We run VASP with PBE on HgSnCO (R3m) and change the thickness of a film with (11-20) faces until the electron affinity lands on 4.7 eV, within 0.1 eV. We can only run calculations at 3.6, 7.2, 10.9 and 14.5 Å, so those are the settings we have to work with.

Running first at 10.9 Å, we get 4.9 eV. That is too high, and one run doesn't tell us which way to go, so we try 14.5 Å next, which gives 5.1 eV.

The last step takes us further off, so we switch sides and run 7.2 Å. It gives 4.7 eV. This one lands close enough to 4.7 eV, inside the tolerance, and the search ends.